Which biaxial strain in the (0001) plane gives CsKHfF6 (P3m1) a band gap of 7.028 eV, within 0.020 eV? Calculations with PBE, carried out in SIESTA, settle this. No settings other than -2.4, -1.2, 0, +1.2 and +2.4 % can be run.

The initial run is made at 0 % and gives 7.115 eV. The value so far exceeds the target. To find the direction, a second run is made at -1.2 %, which gives 7.191 eV. Drawing a straight line through the two latest points places the target near +1.4 %. The run is made at +1.2 %, the nearest available setting, and gives 7.016 eV. This result is within the tolerance. No further run is needed.